# Formation energy of crystals that contain sodium: screening for a target value

Which of 11 crystals that contain sodium has a formation energy of -0.44 eV/atom, within 0.05 eV/atom? The formation energy is calculated with PBE in the unnamed code, one candidate at a time.

The table below lists the mean nearest-neighbour distance for each candidate, as obtained in earlier calculations.

```
candidate,structure,mean nearest-neighbour distance (Å)
Na2O,P6_3/mmc,2.415
NaSrIn2,Heusler,3.413
NaBiO2,P6_3/mmc,2.216
Na3PSe4,I-43m,2.534
Na3NbSe4,I-43m,2.672
NaLuTi2O6,Amm2,1.961
BaNaCuO2,C2/c,2.073
Na8Mg3InPb4,P-6m2,3.188
NaBi,P4/mmm,3.444
NaSc3HgSbAs3,R3m,2.730
NaSc3HgSb2As2,Cmm2,2.752
```

The selection was guided by earlier results for crystals that contain sodium, according to which those with a larger mean nearest-neighbour distance mostly have a higher formation energy.

Starting with Na8Mg3InPb4, a formation energy of -0.14 eV/atom is obtained. To bring the value down, NaSc3HgSb2As2 is calculated (mean nearest-neighbour distance 2.752 Å, smaller): -0.41 eV/atom. The crystal sought is therefore this one. No further candidates were examined.